The task in this entry is to find the biaxial strain in the (001) plane at which the density of TiAl2Co2 (I4/mmm) comes to 5.423 g/cm³, with a tolerance of 0.006 g/cm³. I use PET-OMat-S in UPET 0.3.1. The available settings are limited to -1, 0, +1 and +2 %. No other settings can be run.

A first calculation at 0 % yields 5.436 g/cm³.

Because stretching a crystal usually lowers its density, a value that is too high tells me which side to search. I choose +1 % and obtain 5.406 g/cm³.

The target of 5.423 g/cm³ lies between the results for 0 % and +1 %, which are neighbouring settings, but neither result is within the tolerance. The closest is 0 %, with 5.436 g/cm³. A straight line between the two results reaches the target at about +0.4 %.